## A target Fermi velocity among crystals of space group P-3m1

The search covers 12 crystals of space group P-3m1 and seeks a Fermi velocity of 7.13 ×10⁵ m/s, within 0.10 ×10⁵ m/s. Each step is one LDA calculation in GPAW 26.7.0.

Already known for every candidate is its mean atomic mass:

| candidate | mean atomic mass (u) |
|---|---|
| AlAuTe2 | 119.79 |
| HfMoN2 | 75.61 |
| ZrMoN2 | 53.80 |
| AgAuSn2 | 135.56 |
| NiRu2 | 86.94 |
| TaMoN2 | 76.23 |
| TiMoN2 | 42.96 |
| TaNbC2 | 74.47 |
| HfTaC2 | 95.87 |
| TiMoC2 | 41.96 |
| Hf2CN | 95.75 |
| MnCdTe2 | 105.64 |

Earlier results for crystals of space group P-3m1 show that those with a higher mean atomic mass mostly have a higher Fermi velocity. This guides the choice. The search starts with ZrMoN2, which gives 3.67 ×10⁵ m/s. The result is below the target. A higher mean atomic mass is needed, so HfTaC2 (95.87 u) comes next and gives 6.06 ×10⁵ m/s. By a straight line through the last two points, the target lies near a mean atomic mass of 114.70 u. AlAuTe2, with 119.79 u, comes closest and gives 7.08 ×10⁵ m/s. The search is over: this is the crystal sought. Total: three runs.